Which of 10 crystals of space group Cmmm has a density of 4.83 g/cm³, within 0.20 g/cm³? Candidates are calculated one at a time with LDA using VASP.

The table below gives the known mean atomic mass of every candidate.

| candidate | mean atomic mass (u) |
|---|---|
| NaSrTa2O6 | 57 |
| VCoO4 | 29 |
| SiPbO4 | 50 |
| Sr3ZrHf2O9 | 57 |
| Mg6ZnCdO8 | 28 |
| TaAl | 104 |
| CuRh | 83 |
| TiTa2NbC4 | 69 |
| NbW5 | 169 |
| TiSnO4 | 38 |

For crystals of space group Cmmm, earlier data link mean atomic mass and density. A higher mean atomic mass mostly comes with a higher density. The search follows this link.

The first candidate is TiTa2NbC4. Its density comes out as 10.81 g/cm³. This lies above the target. Next is Mg6ZnCdO8, whose mean atomic mass is lower, at 28 u. Its result is 4.87 g/cm³. The result is within the tolerance of the target. This crystal is the answer, found after two runs.